Finding the strain along [100] under uniaxial stress at which SiGeO4 (Cmmm) reaches a target density

We look for the strain along [100] under uniaxial stress that brings the density of SiGeO4 (Cmmm) to 5.19 g/cm³ (tolerance 0.01 g/cm³), calculating with PBEsol in the unnamed code. The choice is limited to -2.4, -1.2, 0, +1.2 and +2.4 %. Settings in between can't be run.

The first run, at 0 %, gives 5.29 g/cm³. So far the result is too high. We know that stretching a crystal usually lowers its density. That points to +1.2 %, which gives 5.24 g/cm³. The linear estimate from the last two runs is about +2.4 %. The closest available setting is +2.4 %, and it gives 5.19 g/cm³. This meets the target, and we stop.